Crystals of space group Pmn2_1: selection by density

Objective: a density of 11.0 g/cm³ ± 0.3 g/cm³ among 13 crystals of space group Pmn2_1. Method: PBEsol in SIESTA 5.4.2, one candidate per run.

Values of mean atomic mass, available for all candidates, are given in the following table.

<table>
<tr><th>candidate</th><th>mean atomic mass (u)</th></tr>
<tr><td>Pd4SiGe</td><td>87.7</td></tr>
<tr><td>HfSnO4</td><td>60.2</td></tr>
<tr><td>Ni4SiGe</td><td>55.9</td></tr>
<tr><td>TiMoN</td><td>52.6</td></tr>
<tr><td>MgZnO2</td><td>30.4</td></tr>
<tr><td>MoSnO4</td><td>46.4</td></tr>
<tr><td>AuRuGe2</td><td>110.8</td></tr>
<tr><td>Pt4SiGe</td><td>146.8</td></tr>
<tr><td>GaInSb2</td><td>107.0</td></tr>
<tr><td>GaAlN2</td><td>31.2</td></tr>
<tr><td>GaCuSe2</td><td>72.8</td></tr>
<tr><td>TiPtSi2</td><td>74.8</td></tr>
<tr><td>NiPtSi2</td><td>77.5</td></tr>
</table>

Guiding rule, from earlier results for crystals of space group Pmn2_1: the mean atomic mass and the density mostly rise together, so a higher mean atomic mass points to a higher density.

First candidate: Ni4SiGe. Calculated density: 8.3 g/cm³.

This is too low, so a crystal with a higher mean atomic mass is next: NiPtSi2, with 77.5 u. It gives 9.5 g/cm³.

Fitting a straight line to the last two results gives a mean atomic mass near 104.5 u. GaInSb2, with 107.0 u, is closest among those left and returns 5.6 g/cm³.

The value for GaInSb2 went the wrong way, which shows that mean atomic mass is not all that counts. The search proceeds. Since the result is below target, Pt4SiGe is chosen for its higher mean atomic mass of 146.8 u. It gives 16.2 g/cm³.

Above target. The next candidate, AuRuGe2, has a lower mean atomic mass of 110.8 u and returns 11.2 g/cm³.

That matches the target of 11.0 g/cm³, so this crystal is the one sought. The search is complete after five runs.